In this exercise we ask at which biaxial strain in the (010) plane the minimum direct gap of AlGa6InN8 (Pm) reaches 2.89 eV, within 0.02 eV. We answer it with HSE06@PBE calculations in GPAW 26.7.0. The structures used here were relaxed beforehand with PBEsol. Keep in mind that results can be obtained for -1, -0.5, 0, +0.5 and +1 % only, so those are the settings we can check.

At 0 %, the first calculation gives 2.72 eV.
That is too low. From one run we cannot tell which way to go, so we try +1 % next. It gives 2.55 eV.
The last two runs define a straight line that meets the target at around -1.00 %. At -1 %, the closest setting, we get 2.88 eV.
That is within the tolerance of the target, so no further runs are needed.